The aim is to find the biaxial strain in the (0001) plane that brings the density of HfSn2 (P6_222) to 10.138 g/cm³, to within 0.030 g/cm³. Calculations use r2SCAN in the unnamed plane-wave code. We can run at -1.2, 0, +1.2 and +2.4 % only.

A first run at 0 % returns 10.330 g/cm³. It is known that stretching a crystal usually lowers its density. As the current value is too high, the search moves to +2.4 % and obtains 9.926 g/cm³. From a straight line through the two latest results, the target should lie near +1.1 %. The closest setting, +1.2 %, gives 10.126 g/cm³. Since this falls within the tolerance, no further run is needed.